The question is at which pressure the mean nearest-neighbour distance of HfTiPb2O6 (P4/mmm) reaches 2.1238 Å, within 0.0020 Å. I answered it with PBE calculations in Quantum ESPRESSO. Calculations can only be done at 0, 2.5, 5 and 10 GPa.

Starting at 0 GPa, the result is 2.1602 Å. So far the value is too high. The next setting follows from the fact that pressure usually brings the atoms closer together, which points to 5 GPa. Its result is 2.1419 Å. The straight line through the two most recent points crosses the target at about 9.9 GPa. Running at 10 GPa, the nearest option, gives 2.1251 Å. This is close enough to 2.1238 Å, and the search ends after three runs.